Among 11 crystals that contain iodine, which one reaches an effective electron mass of 0.516 mₑ within 0.020 mₑ? The effective electron mass is calculated for a single candidate at a time, using PBE in CP2K. All structures used here had first been relaxed with PBEsol. For each candidate, the band gap is available from previous calculations and is listed below.

| candidate | structure | band gap (eV) |
|---|---|---|
| BaSrI2F2 | P2_1/m | 4.142 |
| CsPbIBr2 | Amm2 | 1.625 |
| Ba4I2BrClF4 | I4mm | 4.403 |
| Cs2GePbI4Br2 | I4/mmm | 0.543 |
| Rb3Ge3I6Br2Cl | Cm | 0.381 |
| NaSr2IO6 | Fm-3m | 2.346 |
| Cs2GePbI2Br4 | I4/mmm | 0.623 |
| Cd2As3I | C2/c | 0.821 |
| BaIF | P4/nmm | 4.374 |
| Ba2IBrF2 | P2_1/m | 4.610 |
| Cs2SnPbI6 | P4/m | 0.741 |

Earlier results for crystals that contain iodine show that those with a larger band gap mostly have a larger effective electron mass, and we use this to guide the choice.

Our first choice is Cs2GePbI2Br4. Its effective electron mass is 0.093 mₑ. The value is too low. Ba2IBrF2 has a larger band gap, namely 4.610 eV, so it comes next, giving 0.567 mₑ. A straight line through the last two results puts the target at a band gap of about 4.181 eV. Of the candidates left, BaSrI2F2 comes nearest (4.142 eV), and it gives 0.357 mₑ. Going by a linear estimate through the last two results, the target lies at a band gap near 4.496 eV. Among the remaining crystals, Ba4I2BrClF4 is closest with 4.403 eV, and it gives 0.502 mₑ. With this result inside the tolerance, the search has found its crystal after four runs.